We next determine the pressure that gives Al2Ga2Sb3P (Amm2) a density of 4.64 g/cm³, within 0.01 g/cm³, through a series of PBEsol calculations in VASP. Runs are available at 0, 0.5, 1 and 1.5 GPa and at no other settings.

A first run at 0 GPa returns 4.60 g/cm³. The value so far is too low. Since pressure raises the density, the next run moved to 1 GPa, which gave 4.68 g/cm³. A straight line through the last two runs reaches the target at about 0.50 GPa. The nearest available setting is 0.5 GPa, which gives 4.64 g/cm³. This is within the tolerance of the target value, so the search ends here after three runs.

The following table brings together each of these runs in the order they were made.

```
pressure (GPa)	density (g/cm³)
0	4.60
1	4.68
0.5	4.64
```